This search covers 10 crystals that contain germanium and targets a volume per atom of 21.0 Å³ within 0.6 Å³. The volume per atom is calculated for each candidate in turn, with SCAN in VASP. The table below gives the known mean atomic mass of every candidate.

| candidate | structure | mean atomic mass (u) |
|---|---|---|
| TiPtSiGe | Pmn2_1 | 86 |
| Mo3Ge5Sn2 | I-4m2 | 89 |
| NbGeAsO6 | P312 | 37 |
| Ge5Sn2Pb3 | I-4m2 | 122 |
| SiGe | Pmc2_1 | 50 |
| RhGe | P2_13 | 88 |
| RuGe | P2_13 | 87 |
| SiGe7 | P-43m | 67 |
| Ge2Sn3 | Cm | 100 |
| Sc2GeSe | R-3m | 60 |

For crystals that contain germanium, earlier results suggest that the volume per atom is mostly larger where the mean atomic mass is higher, and the search follows this trend.

Starting with SiGe7, we obtain a volume per atom of 22.5 Å³. The result is above the target. Next is Sc2GeSe, with a lower mean atomic mass of 60 u, giving 20.8 Å³. That matches the target of 21.0 Å³, so this is the crystal sought.